On the strain along [0001] under uniaxial stress required for a given transverse strain in TaNb3N4 (P-6m2)

The question addressed here is what strain along [0001] under uniaxial stress gives TaNb3N4 (P-6m2) a transverse strain of −0.143 %, allowing a deviation of 0.030 %. It is answered by calculations with PBEsol in VASP. Results can be obtained at -1.5, -0.75, +0.75 and +1.5 %, but not at intermediate or further settings.

The value obtained at +1.5 %, the starting point, is −0.264 %. So far the value is too low. It is known that a crystal that is stretched in one direction usually shrinks across it. The search therefore continues with −0.75 %, and the result is 0.136 %. From a linear estimate based on the last two runs, about +0.82 % is expected to give the target. The calculation is therefore run at +0.75 % and returns −0.135 %. This result is close enough to the target, within the stated tolerance, and the search ends at this point.